The aim is to find, among 8 crystals of space group Pmm2, one with a band gap of 1.37 eV, within 0.09 eV. Candidates are calculated one by one with PBEsol in Quantum ESPRESSO 7.5. The crystal structures were relaxed beforehand with r2SCAN.

The table lists the known mean atomic mass of each candidate.

| candidate | mean atomic mass (u) |
|---|---|
| AlIn2BSb4 | 94.3 |
| HfSnPb2O6 | 80.8 |
| TaWC2 | 97.2 |
| Al2InP3 | 43.6 |
| TaPb2BiO6 | 90.0 |
| TaWMo2P4 | 85.1 |
| NbWC2 | 75.2 |
| SiGe3O8 | 31.2 |

Earlier results for crystals of space group Pmm2 show that a higher mean atomic mass mostly goes with a smaller band gap. This guides the choice.

Candidate one is TaWMo2P4, at 0.00 eV.

This is too low, so the next candidate has a lower mean atomic mass: Al2InP3, at 43.6 u. It gives 1.38 eV.

This is the crystal the search was looking for.